### Selecting among crystals of three elements by their net spin moment per atom

We searched 11 crystals of three elements for a net spin moment per atom of 0.112 μB (within 0.020 μB). The net spin moment per atom of each candidate was computed in turn with LDA in GPAW with local orbitals. The crystal structures had been relaxed with rev-vdW-DF2 before these calculations. We start from the density of states near the Fermi level values of the candidates, which earlier calculations have already provided.

```
candidate  structure  DOS within 0.2 eV of the Fermi level (states/eV per atom)
ReMoSe4        P-6m2                                                      0.619
Fe2PCl          P4mm                                                      0.732
TaFeSe4        P-6m2                                                      0.712
HfReTe4         P3m1                                                      0.674
NbFeSe4        P-6m2                                                      0.729
ReWSe4         P-6m2                                                      0.624
VMoS4          P-6m2                                                      0.520
V2Ge2Te5       P-3m1                                                      0.877
TaFeS4         P-6m2                                                      0.671
TaFeTe4        P-6m2                                                      0.816
ReSnSe4         P2/m                                                      0.855
```

Earlier results for crystals of three elements show that those with a higher density of states near the Fermi level mostly have a larger net spin moment per atom, and we use this to guide the choice among them. Calculating V2Ge2Te5 first, we find a net spin moment per atom of 0.453 μB. To bring the result down, we pick a crystal with a lower density of states near the Fermi level, namely TaFeSe4 (0.712 states/eV per atom), and obtain 0.242 μB. The last two results, joined by a straight line, suggest a density of states near the Fermi level of about 0.610 states/eV per atom. Among the remaining crystals, ReMoSe4 with 0.619 states/eV per atom is closest. Its result is 0.000 μB. Following a straight line through the previous two results, the target lies at a density of states near the Fermi level of about 0.662 states/eV per atom. We therefore take TaFeS4, whose density of states near the Fermi level of 0.671 states/eV per atom is closest among the rest, and obtain 0.216 μB. A straight line through the last two results puts the target at a density of states near the Fermi level of about 0.646 states/eV per atom. Of the candidates left, ReWSe4 comes nearest, with 0.624 states/eV per atom, and it gives 0.000 μB. Our results, together with the rule that guided the search, narrow the density of states near the Fermi level of the wanted crystal to a window from 0.624 states/eV per atom to 0.671 states/eV per atom. No untried candidate lies in that window, so the search ends here after five runs. The closest result was 0.216 μB for TaFeS4.